Calculations with PBEsol in Quantum ESPRESSO were used to find the thickness of a film with (110) faces that brought the ionisation energy of BN (zinc blende) to 6.711 eV, within 0.004 eV. The calculations started from structures already relaxed with PBE. We could run the calculations at 5.1, 9, 12.8 and 16.6 Å, and at no other settings.

The first run, at 9 Å, gave 6.701 eV. Since the value was too low and one run gave no direction, the next run was placed at 16.6 Å. Result: 6.737 eV. With the target between the values found at 9 Å and 16.6 Å, the next setting chosen was 12.8 Å. It gave 6.712 eV. This result was close enough to the target of 6.711 eV, within the tolerance, and the search was finished.